Searching crystals that contain nickel for a target Sommerfeld coefficient

We calculate the Sommerfeld coefficient of 10 crystals that contain nickel with PBEsol+DMFT in w2dynamics, one candidate at a time, until one comes within 0.08 mJ/(K²·mol of atoms) of 19.67 mJ/(K²·mol of atoms). We started from structures that had been relaxed with r2SCAN. DMFT describes the paramagnet at 600 K.

Here is the quasiparticle mass enhancement for each candidate, as found in earlier calculations.

```
candidate    structure  mass enhancement
HfNiSi2         Pmn2_1              1.04
Al3Ni             Pmmm              1.10
Ni3Sn       Cu3Au type              1.60
NiGe2         fluorite              1.10
AlNi2AgTe4       I-42m              1.55
NiAuSn          I4/mmm              1.37
CoNiPt2         P4/mmm              3.07
BaNiIr2            R3m              1.20
CoNiSi2         Pmc2_1              1.21
NbAl5Ni4        P4/mmm              1.15
```

Earlier results for crystals that contain nickel show that those with a larger quasiparticle mass enhancement mostly have a larger Sommerfeld coefficient. This guides which candidate to try next.

1. To begin, we calculate HfNiSi2 and obtain 0.73 mJ/(K²·mol of atoms).
2. Too low, so we pick a candidate with a larger quasiparticle mass enhancement. CoNiPt2 has 3.07 and gives 19.69 mJ/(K²·mol of atoms).

That matches 19.67 mJ/(K²·mol of atoms) within the tolerance, so this crystal is the one, found after two runs.